Mo2Te3Se (P3m1): biaxial strain in the (0001) plane required for a target band gap

The biaxial strain in the (0001) plane is sought at which Mo2Te3Se (P3m1) has a band gap of 0.60 eV, within 0.02 eV, using calculations with LDA in PySCF 2.15.1. All structures used here had previously been relaxed with rev-vdW-DF2. Calculations are available only at -1.2, 0, +1.2 and +2.4 %.

Starting at 0 %, the result is 0.55 eV.

With the value too low and only one run so far, a second run at -1.2 % is needed. It yields 0.60 eV.

This is close enough to the target, and two runs suffice.